**Germanium-doped crystals selected by their substitution energy**

One by one, 10 germanium-doped crystals are calculated with PBEsol in VASP, with the goal of finding a substitution energy of 1.88 eV within 0.08 eV.

The change in volume per atom of every candidate is already known from earlier calculations and is collected below.

```
candidate  crystal structure                      defect  change in volume (%)
LiHC2O2                  P-1  Ge-doped, cell of 36 atoms                  4.64
AlInSbP                 Pmm2  Ge-doped, cell of 32 atoms                  0.66
LaCu2Si2              I4/mmm  Ge-doped, cell of 25 atoms                  0.43
WMoSi4                P2_1/m  Ge-doped, cell of 24 atoms                  0.73
AlCuSi2O6               C2/c  Ge-doped, cell of 40 atoms                 -0.22
AlInP2                   R3m  Ge-doped, cell of 28 atoms                  0.86
GaN              zinc blende  Ge-doped, cell of 32 atoms                  1.02
Al4SbAs2P                R3m  Ge-doped, cell of 32 atoms                 -1.70
Nb6As5P                   C2  Ge-doped, cell of 36 atoms                  0.02
Cd2SnO4                 Pbam  Ge-doped, cell of 28 atoms                 -2.28
```

Among germanium-doped crystals, a larger change in volume per atom has mostly gone together with a higher substitution energy in earlier results, and the search makes use of this.

Starting with Ge-doped Al4SbAs2P, we obtain a substitution energy of 0.27 eV. That falls short of the target, which points to a larger change in volume per atom. The next candidate is Ge-doped Nb6As5P (0.02 %), and it yields 0.90 eV. This is too low, so a crystal with a larger change in volume per atom is chosen next: Ge-doped GaN, with a change in volume per atom of 1.02 %. It gives 2.03 eV. A linear estimate from the last two results suggests a change in volume per atom near 0.89 %. The closest remaining candidate is Ge-doped AlInP2, with 0.86 %, which yields 1.88 eV. That crystal meets the target within the tolerance, so the search concludes here, having taken four runs.